**Search among crystals of three elements for a crystal with the wanted effective electron mass**

Which of 15 crystals of three elements has an effective electron mass of 0.84 mₑ, within 0.04 mₑ? We calculate the effective electron mass for one candidate at a time with PBEsol in Quantum ESPRESSO 7.5.

The following table lists the band gap for each candidate, taken from earlier calculations.

<table>
<tr><th>candidate</th><th>structure</th><th>band gap (eV)</th></tr>
<tr><td>Ca2SeS</td><td>P4/mmm</td><td>1.995</td></tr>
<tr><td>HfSi5N8</td><td>I-4</td><td>3.371</td></tr>
<tr><td>Zr3HfS8</td><td>P-43m</td><td>0.858</td></tr>
<tr><td>InAsO4</td><td>I4_1/a</td><td>1.464</td></tr>
<tr><td>NaSrAs</td><td>half-Heusler</td><td>1.274</td></tr>
<tr><td>Zr3HfO8</td><td>R-3m</td><td>3.378</td></tr>
<tr><td>ZnSnO3</td><td>Pca2_1</td><td>0.679</td></tr>
<tr><td>ZnSiO3</td><td>Pnma</td><td>3.800</td></tr>
<tr><td>InPO4</td><td>Pnma</td><td>2.962</td></tr>
<tr><td>Ti3SiO8</td><td>P3m1</td><td>3.392</td></tr>
<tr><td>NaLiBr2</td><td>P4/mmm</td><td>4.359</td></tr>
<tr><td>ZrSiO4</td><td>I4_1/a</td><td>4.258</td></tr>
<tr><td>Ba2PbO4</td><td>Pbam</td><td>1.219</td></tr>
<tr><td>Rb2PtC2</td><td>P-3m1</td><td>1.042</td></tr>
<tr><td>NaLiO</td><td>P4/nmm</td><td>3.344</td></tr>
</table>

The choice follows a trend in earlier results for crystals of three elements: where the band gap is larger, the effective electron mass is mostly larger as well. For the first candidate, ZnSnO3, the calculation yields an effective electron mass of 0.15 mₑ. This is too low, so the next candidate has a larger band gap: Ca2SeS, at 1.995 eV. It gives 0.38 mₑ. Too low, so we turn to InPO4, whose band gap of 2.962 eV is larger. It gives 0.40 mₑ. To bring the result up toward the target, we choose a larger band gap: Ti3SiO8 with 3.392 eV, giving 1.26 mₑ. A straight line through the last two results puts the target at a band gap of about 3.182 eV. Of the remaining candidates, NaLiO comes nearest (3.344 eV) and gives 0.49 mₑ. The result lies below the target. We move to a larger band gap and take Zr3HfO8 (3.378 eV), which yields 0.82 mₑ. With this result, the crystal matches the target, and the search finishes.